## Finding the biaxial strain in its plane that gives MoTe2 (single layer) its target mean nearest-neighbour distance

The question for MoTe2 (single layer) is at which biaxial strain in its plane its mean nearest-neighbour distance reaches 2.759 Å, within 0.002 Å. We answer it with PBE calculations in VASP. The choice is restricted to the settings we can actually run, which are 0, +1.5, +3 and +6 %.

At 0 %, the first result is 2.735 Å. So far the result is too low. We know that stretching a crystal usually moves its atoms apart, so that points to +3 % as the next setting. It gives 2.758 Å. That is inside the tolerance, so the search stops here after two runs.